The task is to find, among 11 crystals that contain tin, a crystal whose Fermi velocity is 8.58 ×10⁵ m/s within 0.40 ×10⁵ m/s. The calculations use PBE in VASP. They are done one candidate at a time. For each candidate, earlier calculations provide the mean nearest-neighbour distance. These values are collected below.

| candidate | mean nearest-neighbour distance (Å) |
|---|---|
| VSnPbC (Pmm2) | 2.2538 |
| HgSnBi2 (R3m) | 2.9389 |
| ZnNiSn2 (P-3m1) | 2.6001 |
| CuAuPtSn (F-43m) | 2.8020 |
| Ni2ReSn (Heusler) | 2.6416 |
| TiSiSnC (P3m1) | 2.1051 |
| NiAgPdSn (P3m1) | 2.6458 |
| AuSn (NiAs type) | 2.8721 |
| Ca2ZnSn (Amm2) | 3.0419 |
| Ge2Sn (P6/mmm) | 2.9476 |
| ZnSnTe2 (R-3m) | 2.9890 |

Earlier results for crystals that contain tin show a trend. Those with a larger mean nearest-neighbour distance mostly have a higher Fermi velocity. We use this to guide the choice.

Starting with AuSn, we obtain 11.31 ×10⁵ m/s. Too high. The next choice is NiAgPdSn, whose mean nearest-neighbour distance is smaller, at 2.6458 Å. Its result is 3.59 ×10⁵ m/s. Linear estimate from the last two results: mean nearest-neighbour distance about 2.7921 Å. Closest remaining candidate CuAuPtSn (2.8020 Å) gives 8.66 ×10⁵ m/s. This is the crystal we wanted. No further candidates are needed.